## Which biaxial strain in the (110) plane gives NiCu3Ru (I4mm) the volume per atom we want?

The task is to find the biaxial strain in the (110) plane at which NiCu3Ru (I4mm) has a volume per atom of 11.558 Å³, within 0.010 Å³. I use r2SCAN in VASP for the calculations. For this exercise, runs are possible at -2.4, -1.6, -0.8 and 0 % only.

I start at 0 % and get 11.772 Å³. The current result is too high. I use the fact that stretching a crystal usually gives it more volume to choose the side, and run -1.6 %. The result is 11.629 Å³. Drawing a straight line through the last two results, I expect the target near -2.39 %. I run the closest available setting, -2.4 %, and get 11.554 Å³. That is close enough to 11.558 Å³, and the search ends.